Among 8 crystals that contain titanium, one with an effective electron mass of 0.535 mₑ, within 0.010 mₑ, was sought. Candidates were calculated one after another with rev-vdW-DF2, using CP2K. All crystals were taken in structures that had already been relaxed with r2SCAN.

Below, each candidate is listed with its band gap, taken from earlier calculations.

\begin{tabular}{lr}
\hline
candidate & band gap (eV) \\
\hline
BaTiO3 (cubic perovskite) & 1.713 \\
Sr2ZrTiO6 (I4/m) & 2.619 \\
Ba3ZrTi2O9 (Pmm2) & 2.083 \\
Ba2ZrTiO6 (Fm-3m) & 2.285 \\
BaTiAg2S4 (I222) & 0.349 \\
CaTiO3 (cubic perovskite) & 1.867 \\
Zr2HfTiO8 (C222) & 2.910 \\
Zr2HfTiO8 (I-42m) & 3.419 \\
\hline
\end{tabular}

The search was guided by a trend seen earlier for crystals that contain titanium: where the band gap was larger, the effective electron mass was mostly larger as well.

First, Zr2HfTiO8 (C222) was taken, giving an effective electron mass of 0.842 mₑ. A candidate with a smaller band gap was needed because the result was too high. Sr2ZrTiO6, with 2.619 eV, gave 0.733 mₑ. A straight line through the last two results put the target at a band gap of about 2.090 eV. Of the remaining candidates, Ba3ZrTi2O9 came nearest, at 2.083 eV, and it gave 0.698 mₑ. Since the value exceeded the target, the next candidate was CaTiO3, with a smaller band gap of 1.867 eV. Its result was 0.540 mₑ. The search ended here, since this was the crystal that had been sought.